Of 13 crystals of space group R3, which reaches a minimum optical phonon frequency of 103 cm⁻¹ (tolerance 5 cm⁻¹)? Each candidate is calculated in turn with PET-OMat-S in UPET. Bulk modulus of each candidate, from earlier calculations:

| candidate | bulk modulus (GPa) |
|---|---|
| Li2TaSbO6 | 141 |
| Mn3CoSi4 | 167 |
| Ru4SiGe3 | 172 |
| Mg2ZrHfS6 | 72 |
| Sc2AlFeO6 | 178 |
| MgTi2CoO6 | 164 |
| Fe3SeO6 | 72 |
| SrFeSnAsO6 | 78 |
| MnRu3Ge4 | 147 |
| Hf2FeAgO6 | 157 |
| Al4NiCu3 | 124 |
| V3Al3P8 | 56 |
| Ti3Si3N8 | 196 |

Among crystals of space group R3, those with a higher bulk modulus have mostly had a higher minimum optical phonon frequency in earlier results. The choice follows this trend.

The first candidate, MgTi2CoO6, gives 168 cm⁻¹. A lower bulk modulus should lower the result. Candidate SrFeSnAsO6 (78 GPa) gives 65 cm⁻¹. From a linear estimate the target lies at a bulk modulus of about 110 GPa. Al4NiCu3, with 124 GPa, comes nearest of those left and gives 100 cm⁻¹. Al4NiCu3 meets the target with 100 cm⁻¹, after three runs.